In this example we had 8 crystals that contain strontium and wanted to find one with a density of states near the Fermi level of 0.095 states/eV per atom, within 0.020 states/eV per atom. We calculated the density of states near the Fermi level with WC in Quantum ESPRESSO 7.5, one candidate at a time. The structures used here came from an earlier relaxation with PBE.

The table below lists the mean atomic mass of each candidate, which was already known before the search.

| candidate | structure | mean atomic mass (u) |
|---|---|---|
| Sr2ScVO6 | P4/mmm | 36.7 |
| Sr2MgIrO6 | Fm-3m | 48.8 |
| Sr2MgReO6 | Fm-3m | 48.2 |
| Sr2MgReSe6 | Fm-3m | 86.0 |
| Sr2TiNbO6 | P4/mmm | 41.2 |
| Sr2RuS2O2 | Imm2 | 53.2 |
| Sr2RuSnO6 | I4/m | 49.1 |
| SrRuSO2 | P4/mmm | 50.5 |

From earlier results we knew that, for crystals that contain strontium, the density of states near the Fermi level mostly rose with the mean atomic mass. So when we needed a higher density of states near the Fermi level, we looked at candidates with a higher mean atomic mass.

1. The search started with SrRuSO2. The calculation gave 0.693 states/eV per atom.
2. This was too high, so next we chose a crystal with a lower mean atomic mass: Sr2ScVO6, whose mean atomic mass is 36.7 u. It gave 0.109 states/eV per atom.

This crystal met the target of 0.095 states/eV per atom within the tolerance, so we stopped.